**Zr3Cu (Cu3Au type): dependence of the mean nearest-neighbour distance on strain along [111] under uniaxial stress**

The aim is to find the strain along [111] under uniaxial stress at which the mean nearest-neighbour distance of Zr3Cu (Cu3Au type) equals 3.0173 Å to within 0.0010 Å. Calculations were performed with r2SCAN in VASP. Calculations are available only at -1.5, -1, -0.5 and 0 %.

Starting at 0 %, the calculation gives 3.0420 Å. Because stretching a crystal usually moves its atoms apart and the present value is too high, setting -1 % was taken next. It gave 3.0258 Å.

From a straight line through the previous two runs, the target is expected at about -1.52 %. The next run was therefore made at -1.5 % and gives 3.0179 Å. The deviation from the target of 3.0173 Å is within the tolerance, and the search ends after three runs.